The density of 10 crystals of space group P-6m2 is calculated one by one with rev-vdW-DF2 (VASP) until one reaches 8.3 g/cm³ within 0.2 g/cm³.

Known mean atomic mass for all candidates:

```
candidate  mean atomic mass (u)
VWP2Cl2                   61.27
YNbTe2Se2                 99.16
TaNbW2S8                  74.83
WMo2SnS8                  62.58
WMoTe4                   131.70
CrWP2Cl2                  61.45
Ga2NCl                    47.23
WAsF                      92.59
VMnBr2N2                  48.95
WSbI                     144.17
```

Among crystals of space group P-6m2, those with a higher mean atomic mass have mostly had a higher density in earlier results, so the search uses mean atomic mass as a guide.

1. The first candidate, Ga2NCl, gives 3.8 g/cm³.
2. To bring the result up, WSbI is calculated next, with a higher mean atomic mass of 144.17 u. It gives 9.9 g/cm³.
3. Above target. The next candidate, WMoTe4, has a lower mean atomic mass of 131.70 u and returns 8.6 g/cm³.
4. Too high, so the search moves to a lower mean atomic mass. YNbTe2Se2, with 99.16 u, gives 6.1 g/cm³.

Result of the search: none. The target was 8.3 g/cm³, and the results together with the guiding rule narrowed the mean atomic mass of the wanted crystal to the range 99.16 u to 131.70 u. The untried candidates all lie outside it. Of the four runs made, the one for WMoTe4 came nearest, with 8.6 g/cm³.